Which biaxial strain in its plane brings the band gap of GaInS2 (single layer) to 2.149 eV within 0.020 eV? r2SCAN runs in GPAW 26.7.0 decide it. The settings are limited to -1, -0.5, 0, +0.5 and +1 %.

First run at 0 %: 2.368 eV. Too high. A second run at -1 % shows which way to go. It gives 2.590 eV. By a linear estimate the target lies at about +0.99 %. Next run at +1 %, the nearest setting: 2.156 eV. That meets the target of 2.149 eV within tolerance after three runs. Search complete.

Below is every run from this text, in run order.

| strain (%) | band gap (eV) |
|---|---|
| 0 | 2.368 |
| -1 | 2.590 |
| 1 | 2.156 |